# Finding the share of Te replaced by Se that gives CdTe (zinc blende) a chosen longitudinal speed of sound

At what share of Te replaced by Se does the longitudinal speed of sound of CdTe (zinc blende) reach 3.28 km/s, to within 0.02 km/s? We answer this with calculations using PBE in VASP 6.6.1. We can carry out runs at 0, 25, 50, 75 and 100 % and at no other settings.

The first run, at 25 %, gives 3.19 km/s.

The value is too low, but from one run we cannot tell the direction. So we try 50 %, which gives 3.27 km/s. This result lies within the tolerance, which completes the search.